Finding the strain along [001] under uniaxial stress that gives Ge2Sb2Te5 (Cm) a chosen transverse strain

For Ge2Sb2Te5 (Cm), we search for the strain along [001] under uniaxial stress that brings the transverse strain to 0.28 %, accepting any result within 0.05 %. All runs use PET-MAD-S 1.6 in UPET 0.3.1. Runs are available at -3, -1.5, +1.5 and +3 % and at no other settings.

The search opens with a run at -3 %, which gives 0.55 %.

The value obtained so far is too high. Since a crystal that is stretched in one direction usually shrinks across it, the next run uses -1.5 %, which gives 0.26 %.

The result is close enough to the target of 0.28 %, and no further runs are needed.

Interpolation between the runs puts the setting for 0.28 % itself at about -1.60 %.